Task: find which of 17 indium-doped crystals has a change in volume per atom of −1.33 %, within 0.20 %. The change in volume per atom is calculated for one candidate at a time with PET-OMat-S+D3(BJ) in UPET.

The distance to the site's neighbours of each candidate is known from earlier calculations and is listed below.

\begin{tabular}{lrrr}
\hline
candidate & crystal structure & defect & mean distance to neighbours (Å) \\
\hline
Ge3N4 & Fd-3m & In-doped, cell of 28 atoms & 2.074 \\
Zn2Hg2SeS3 & P3m1 & In-doped, cell of 48 atoms & 2.557 \\
MgSe & rock salt & In-doped, cell of 54 atoms & 2.792 \\
Mo4TeSe3S4 & P3m1 & In-doped, cell of 36 atoms & 2.782 \\
BaSi2 & Pnma & In-doped, cell of 24 atoms & 2.757 \\
CoSi & P2\_13 & In-doped, cell of 32 atoms & 2.619 \\
SrSnO3 & R-3 & In-doped, cell of 30 atoms & 2.197 \\
ZrTiPb2O6 & P4mm & In-doped, cell of 30 atoms & 2.333 \\
PbI2 & P6\_3mc & In-doped, cell of 24 atoms & 3.166 \\
KGaF4 & I-4m2 & In-doped, cell of 30 atoms & 2.014 \\
AlGa3O6 & R3 & In-doped, cell of 40 atoms & 2.138 \\
Mo4SeS7 & P3m1 & In-doped, cell of 48 atoms & 2.621 \\
AlN & P6\_3/mmc & In-doped, cell of 32 atoms & 2.132 \\
SiC & P6\_3mc & In-doped, +1\% biaxial strain in the (0001) plane, cell of 32 atoms & 2.112 \\
MgGeN2 & Pna2\_1 & In-doped, cell of 32 atoms & 2.117 \\
MoSnS4 & P-6m2 & In-doped, cell of 24 atoms & 2.570 \\
ZrSnSe2S2 & P3m1 & In-doped, cell of 24 atoms & 2.680 \\
\hline
\end{tabular}

The choice of candidates follows a trend seen earlier for indium-doped crystals. Where the distance to the site's neighbours is larger, the change in volume per atom is mostly smaller.

The search begins with In-doped ZrSnSe2S2, for which the result is 0.15 %. The value exceeds the target. Next is In-doped PbI2, which has a larger distance to the site's neighbours (3.166 Å). Result: −1.22 %. The search ends here with this crystal. Total: two runs.